Among 14 crystals with the cubic perovskite structure, we look for a lattice parameter a of 5.697 Å within 0.070 Å, running PET-OMAD-S calculations in UPET for one candidate at a time. Below, we list the mean atomic mass of each candidate, available before the search.

```
candidate  mean atomic mass (u)
KZnF3                      32.3
LaAlO3                     42.8
KNbH3                      27.0
PbTiO3                     60.6
CsGeBr3                    89.1
KHgBr3                     95.9
KPbCl3                     70.5
KTaS3                      63.2
CsSnBr3                    98.3
RbMgF3                     33.4
RbSnBr3                    88.8
KTaSe3                     91.4
KCaF3                      27.2
MoPbO3                     70.2
```

For crystals with the cubic perovskite structure, earlier results show that the lattice parameter a mostly rises with the mean atomic mass, with a higher mean atomic mass giving a larger lattice parameter a. This steers the search.

First we calculate RbMgF3 and obtain 4.061 Å. The last value lies below the target, so the next candidate needs a higher mean atomic mass. We choose CsGeBr3 (89.1 u), which gives 5.467 Å. The linear estimate through the last two points is a mean atomic mass of 98.2 u. The nearest candidate still open is CsSnBr3, with 98.3 u. The result is 5.756 Å. This crystal is the one the search looks for, so it ends here.